## Finding a crystal with a target density of states near the Fermi level among crystals that contain lead

The question is which of 10 crystals that contain lead has a density of states near the Fermi level of 0.57 states/eV per atom, within 0.02 states/eV per atom. The density of states near the Fermi level is calculated for one candidate at a time with PBEsol in VASP. Before these calculations, the structures had been relaxed with a different method, PBE. The table below lists the mean atomic mass of each candidate, which is known in advance.

```
candidate           mean atomic mass (u)
FePbO2 (P4/mmm)                       74
Pd2PbAs2 (P4/nmm)                    114
ZrNbPb2O6 (Fm-3m)                     69
RhPb2 (I4/mcm)                       172
Cu6PbSb (P4/mmm)                      89
SiSn2Pb (Pmm2)                       118
Y2InPb5 (I4/mmm)                     166
Ta2SiGe4Pb (P-42m)                   111
BaSrSnPbO6 (Pmm2)                     65
LiPb2C4 (Amm2)                        67
```

Among crystals that contain lead, the earlier results show a trend: a higher mean atomic mass mostly comes with a higher density of states near the Fermi level. This tells us where to look.

The first candidate, Cu6PbSb, gives 0.29 states/eV per atom. Since the result is too low, I moved to a crystal with a higher mean atomic mass, namely Y2InPb5 (166 u), which gives 0.57 states/eV per atom. This crystal matches the target within tolerance, which ends the search.